### Screening films with (110) faces that contain oxygen for a required ionisation energy

We look among 12 films with (110) faces that contain oxygen for one with an ionisation energy of 5.35 eV, to within 0.10 eV. Each candidate is calculated separately with PBEsol in the unnamed plane-wave code.

For each candidate we already have the band gap from previous calculations, as listed here:

```
candidate       crystal structure    film  band gap (eV)
MgZn4O5(110)               I4/mmm   8.5 Å          1.125
Sr2HfSiO6(110)              Fm-3m  10.9 Å          1.433
Mn2As2O7(110)                C2/m  10.4 Å          0.634
NiWO4(110)                   P2/c  10.6 Å          0.292
HfO2(110)                  P2_1/c   7.2 Å          3.984
Mg2As2O7(110)                C2/m  15.3 Å          3.423
HfSiO4(110)              I4_1/amd   9.3 Å          4.480
MgTa2O6(110)               Pmn2_1   8.9 Å          3.027
Sr2SnO4(110)                 Cmce   5.2 Å          2.244
TaCrO4(110)                I4_1md   4.6 Å          0.779
Mg2V2O7(110)                 C2/m  15.1 Å          2.612
Ba2FeBiO6(110)              Fm-3m  11.7 Å          0.183
```

For films with (110) faces that contain oxygen, previous results indicate that the ionisation energy mostly rises with the band gap: a larger band gap tends to mean a higher ionisation energy. The choice of candidate follows this trend. First up is MgTa2O6(110), with a calculated ionisation energy of 8.29 eV. To bring the value down toward the target, we try a smaller band gap. Ba2FeBiO6(110), at 0.183 eV, gives 4.59 eV. According to a straight line through the two most recent results, the target corresponds to a band gap of about 0.767 eV. The candidate closest to this value is TaCrO4(110), with 0.779 eV, and it produces 5.74 eV. A straight line through the last two results suggests a band gap near 0.577 eV. Mn2As2O7(110), at 0.634 eV, is the nearest remaining candidate and yields 5.28 eV. That meets the requirement, and this crystal is the one the search was after. The search took four runs.